Here the aim is to find, among 16 crystals of two elements, one with a density of 6.4 g/cm³, within 0.3 g/cm³. The calculations use r2SCAN in VASP and cover one candidate at a time.

For each candidate, the known mean atomic mass is listed below.

<table>
<tr><th>candidate</th><th>mean atomic mass (u)</th></tr>
<tr><td>CdP2 (Pna2_1)</td><td>58.1</td></tr>
<tr><td>CsCl (CsCl type)</td><td>84.2</td></tr>
<tr><td>LiHg (CsCl type)</td><td>103.8</td></tr>
<tr><td>CaZn2 (P6/mmm)</td><td>56.9</td></tr>
<tr><td>PtS (P4_2/mmc)</td><td>113.6</td></tr>
<tr><td>PdSb (NiAs type)</td><td>114.1</td></tr>
<tr><td>TaAs (P-62m)</td><td>127.9</td></tr>
<tr><td>WP (P6_3/mmc)</td><td>107.4</td></tr>
<tr><td>MgSe (NiAs type)</td><td>51.6</td></tr>
<tr><td>Mg3Sn (P6_3/mmc)</td><td>47.9</td></tr>
<tr><td>Zn3P2 (P4_2/nmc)</td><td>51.6</td></tr>
<tr><td>Si3Ge (R-3)</td><td>39.2</td></tr>
<tr><td>MnAl12 (Im-3)</td><td>29.1</td></tr>
<tr><td>PdSe (wurtzite)</td><td>92.7</td></tr>
<tr><td>YGe3 (Cmcm)</td><td>76.7</td></tr>
<tr><td>ScPd (CsCl type)</td><td>75.7</td></tr>
</table>

Earlier results for crystals of two elements show that those with a higher mean atomic mass mostly have a higher density. This guides the choice.

The search starts with Mg3Sn. It gives 3.6 g/cm³. The result is too low. The next candidate is YGe3, with a higher mean atomic mass of 76.7 u. It gives 6.2 g/cm³. This meets the target of 6.4 g/cm³: YGe3 gives 6.2 g/cm³. The search needed two runs.